### Films that contain oxygen: selection by ionisation energy

The aim is to find, among 10 films that contain oxygen, one with an ionisation energy of 7.3 eV within 0.1 eV. Candidates are calculated one at a time with WC in GPAW 26.7.0. Structural relaxation had been carried out earlier with r2SCAN, not with the method of these calculations. The table below lists the band gap for each candidate, taken from earlier calculations.

```
candidate       crystal structure    film  band gap (eV)
Sr2TiSnO6(100)               I4/m  11.2 Å            2.7
TiO2(110)                I4_1/amd   5.3 Å            2.8
TiWO5(100)                 Pmn2_1   7.6 Å            2.1
BeO(001)                 P4_2/mnm  13.4 Å            5.6
SiGeO4(100)                  Cmmm   9.1 Å            2.5
MgGeO3(001)                  Pnma   5.0 Å            2.3
Al2SiGeO7(010)                 Cm   3.9 Å            1.3
RbO(100)                     Immm  10.4 Å            1.0
ZrSiO4(110)              I4_1/amd   9.4 Å            4.2
MgZnO2(010)                Pmc2_1  16.8 Å            1.7
```

Previous calculations on films that contain oxygen show a tendency for the ionisation energy to be higher when the band gap is larger, and this informs the selection.

The first candidate is TiWO5(100), whose ionisation energy comes out as 7.1 eV.

This is too low, so a crystal with a larger band gap is taken next: MgGeO3(001), whose band gap is 2.3 eV. It gives 6.2 eV.

Contrary to expectation, the result for MgGeO3(001) moved away from the target. This shows that the band gap alone is not decisive. The search proceeds. As the value is below the target, TiO2(110) is tried next, having a larger band gap (2.8 eV). It yields 7.2 eV.

The crystal therefore meets the requirement, and the search stops after three runs.